Sought is the one among 11 crystals that contain selenium whose volume per atom equals 26.322 Å³ within 0.600 Å³. Each candidate is calculated in turn with PET-MAD-S 1.6 using UPET 0.3.1.

For each candidate, the table gives the known mean atomic mass.

\begin{tabular}{lrr}
\hline
candidate & structure & mean atomic mass (u) \\
\hline
SrSeO3 & P2\_1/m & 42.9 \\
In2HgSe4 & I-4 & 106.6 \\
ScAuSe2 & P3m1 & 100.0 \\
Cd3TeSe2 & P6\_3mc & 103.8 \\
Zn3Te2Se & Imm2 & 88.4 \\
MgPb2TeSe2 & I4/mmm & 120.7 \\
Pb8Te7Se & C2/m & 164.4 \\
LaAlSe3 & R-3c & 80.6 \\
CdCu2SiSe4 & I-4 & 72.9 \\
CsInTeSe & Pmm2 & 113.6 \\
CdPb4Se5 & I-4m2 & 133.6 \\
\hline
\end{tabular}

Guiding the choice is a trend seen in earlier results for crystals that contain selenium: a higher mean atomic mass mostly goes with a larger volume per atom. First comes Cd3TeSe2, whose volume per atom comes out as 30.922 Å³. Too high. Moving to a lower mean atomic mass, the next choice is LaAlSe3 (80.6 u), which yields 23.862 Å³. According to a straight line through the last two results, the target corresponds to a mean atomic mass near 88.7 u. Zn3Te2Se, whose mean atomic mass of 88.4 u is closest among those left, yields 26.478 Å³. This is the crystal that was looked for, and the search ends here.